## Which pressure gives AlCuI3Br (Cm) the band gap we want?

I want the band gap of AlCuI3Br (Cm) to come to 1.723 eV, within 0.010 eV, and I search for the pressure that achieves this with GLLB-SC calculations in GPAW. Before these calculations, I relaxed the crystal structures with a different method, PBE+D3(BJ). Runs are available at 0, 0.5, 1 and 1.5 GPa and at no other setting.

I begin with 0 GPa, which yields 1.968 eV.

My first run already used a setting at one end of the range, and its value came out too high. That leaves only settings on one side, so I try 0.5 GPa next. It gives 1.878 eV.

According to a linear estimate from the last two runs, about 1.36 GPa should hit the target. The nearest available choice is 1.5 GPa. It yields 1.724 eV.

That is within the tolerance, which ends the search.